The aim is to find, by calculation with r2SCAN in the unnamed code, the share of Ni replaced by Pd for which the mean nearest-neighbour distance of Ni3Sn4 (C2/m) equals 2.7105 Å within 0.0060 Å. Calculations are available at 0, 33.3, 66.7, 83.3 and 100 % and at no other settings.

A first calculation is made at 83.3 % and returns 2.6915 Å. This is too low. Since a single run does not show in which direction to move, a second run is made at 100 %. It gives 2.7108 Å. The target of 2.7105 Å is thereby met within the tolerance, after two runs in all.